**Volume per atom of Si3C (P3m1) and the strain along [0001] under uniaxial stress required for a given value**

At what strain along [0001] under uniaxial stress does the volume per atom of Si3C (P3m1) reach 15.03 Å³, within 0.02 Å³? Calculations with PBE in SIESTA are used to answer this. The settings open to calculation are restricted to -2.4, -1.2, 0, +1.2 and +2.4 %.

A first run at 0 % gives 15.08 Å³. The search has so far produced a value that is too high. Because stretching a crystal usually gives it more volume, it proceeds to -2.4 %, where the result is 14.92 Å³. The straight line through the two most recent results meets the target at about -0.8 %. The nearest possible setting is -1.2 %, and it gives 15.00 Å³. No available setting meets the target. Settings -1.2 % and 0 % are adjacent and bracket 15.03 Å³, yet both miss it by more than the tolerance. The nearer result, 15.00 Å³, comes from -1.2 %, and a straight line between the two results crosses the target at roughly -0.8 %.